Finding the biaxial strain in the (0001) plane that sets the band gap of Sc2GaInO6 (P-3m1)

At what biaxial strain in the (0001) plane does the band gap of Sc2GaInO6 (P-3m1) reach 5.253 eV, to within 0.040 eV? We answer this with calculations using r2SCAN0 in VASP 6.6.1. The crystal structures had been relaxed beforehand with PBEsol. Only the settings -2, -1, 0, +1 and +2 % can be computed. Intermediate values are not available.

We begin at 0 % and obtain 4.875 eV.
The result falls short of the target, and one run gives no sense of direction, so the next trial is at +2 %. It returns 4.524 eV.
Drawing a straight line through the two most recent results, we expect the target near -2.2 %. We therefore run at -2 %, the closest setting to hand, and obtain 5.239 eV.
This meets the target of 5.253 eV within the tolerance, and the search ends after three runs.